## Search among films that contain scandium for a specified minimum direct gap

Among 13 films that contain scandium, the one with a minimum direct gap of 1.65 eV, within 0.09 eV, was sought. The minimum direct gap was calculated for one candidate at a time at the LDA level with CP2K. The following table lists the candidates together with their mean nearest-neighbour distance, taken from earlier calculations.

```
candidate	crystal structure	film	mean nearest-neighbour distance (Å)
Sc2GeTe3Se(100)	Imm2	8.6 Å	2.659
Sc2AlN3(100)	C2/m	9.2 Å	2.028
ScBSe3(100)	I-4m2	3.6 Å	2.133
Sc2Al4Ga3N9(010)	–	14 Å, Sc at the surface	1.903
Sc2Al3N5(001)	–	10 Å, Sc at the surface	2.004
Sc2GeS4(100)	I-4m2	5.2 Å	2.406
Sc2GeTe4(100)	I-4m2	8.7 Å	2.765
ScInN2(001)	I4_1/amd	9.1 Å	2.191
YSc2N3(010)	Immm	4.6 Å	2.133
ScAl5O9(0001)	–	13 Å, Sc at the surface	1.840
Sc2GeTe2Se2(100)	Imm2	8.3 Å	2.632
Sc2Al5Ga3N10(11-20)	–	8 Å, Sc at the surface	1.872
ScAsO4(110)	I4_1/amd	7.1 Å	1.764
```

For films that contain scandium, earlier results indicate that the minimum direct gap is mostly smaller when the mean nearest-neighbour distance is larger. This relation was applied in selecting the candidates. The calculation for YSc2N3(010), chosen as the first candidate, yielded 0.33 eV. Since the value fell short of the target, ScAsO4(110), with a smaller mean nearest-neighbour distance of 1.764 Å, was calculated next, yielding 3.29 eV. A straight line through the last two results put the target at a mean nearest-neighbour distance of about 1.968 Å. Of the candidates left, Sc2Al3N5(001) came nearest, at 2.004 Å, and gave 0.30 eV. According to a linear estimate, the target corresponded to a mean nearest-neighbour distance of about 1.896 Å. The next candidate was Sc2Al4Ga3N9(010) (1.903 Å), which gave 1.60 eV. This crystal is therefore the one that was sought, and the search was ended.